Which share of O replaced by S gives Zr2HfTiO8 (C222) a volume per atom of 14.61 Å³, to within 0.40 Å³? We find out by calculating with WC in SIESTA 5.4.2. The runs are limited to 0, 12.5, 50, 75 and 100 %, and nothing in between.

We start at 100 % and get 21.90 Å³.

Starting at an end of the range, we get a value that is too high. That leaves one direction to search in. 75 % comes next and gives 21.28 Å³.

That step goes the right way but not far enough, so we push on to 12.5 %, which gives 14.66 Å³.

This one lands close enough to 14.61 Å³, inside the tolerance, and the search ends.